Finding a target formation energy among crystals that contain ruthenium

To find which of 10 crystals that contain ruthenium reaches a formation energy of −0.35 eV/atom within 0.06 eV/atom, the formation energy is calculated for one candidate after another with PBE+U in VASP 6.6.1.

The following table gives the known mean atomic mass of every candidate.

```
candidate           mean atomic mass (u)
Gd2Ru3Si5 (Ibam)                    75.8
Gd2Ru3Sn9 (Cmcm)                   120.4
LiCo3Ru4O12 (Im-3)                  39.0
Cd2FeRuO6 (Cmcm)                    47.8
FeRuO2F2 (C2/c)                     37.8
LiNiRuO4 (P2_1)                     33.0
Li3Co3RuO8 (R-3m)                   28.4
Mg2MnRuO6 (P2_1/c)                  30.1
Cs2Fe2Ru2O7 (P-1)                   53.2
VRu2O6 (C2/c)                       38.8
```

In earlier results for crystals that contain ruthenium, the formation energy is mostly higher when the mean atomic mass is higher. This is used to choose the next candidate.

Run 1 is LiCo3Ru4O12. Its formation energy is −1.42 eV/atom. This is too low, so the next candidate has a higher mean atomic mass: Gd2Ru3Si5, with 75.8 u. It gives −0.81 eV/atom. Too low. The next choice is Gd2Ru3Sn9, whose mean atomic mass is higher at 120.4 u. It yields −0.21 eV/atom. The search ended without a match. The wanted crystal should have a mean atomic mass between 75.8 u and 120.4 u. None of the untried candidates lies in this interval. Closest: Gd2Ru3Sn9, with −0.21 eV/atom.